# Finding the share of Se replaced by Te at which PbSe (single layer) has a given lattice parameter a

We want the lattice parameter a of PbSe (single layer) to be 4.515 Å, within 0.010 Å. The question is which share of Se replaced by Te gives this. Calculations with rev-vdW-DF2 in CP2K answer it. A calculation is possible at 0, 25, 50, 75 and 100 %, but at no other setting.

The first setting is 100 %. The value there is 4.680 Å.
Since the first run sits at the end of the range and gives a value that is too high, only one direction is open. We try 50 %. This gives 4.587 Å.
The last two runs define a straight line. On it, the target lies at roughly 11 %. The closest setting we can use is 0 %, which gives 4.445 Å.
By a linear estimate, the target is reached at about 25 %. We take 25 %, the nearest setting. The run gives 4.519 Å.
That is within the tolerance, and no further run is needed.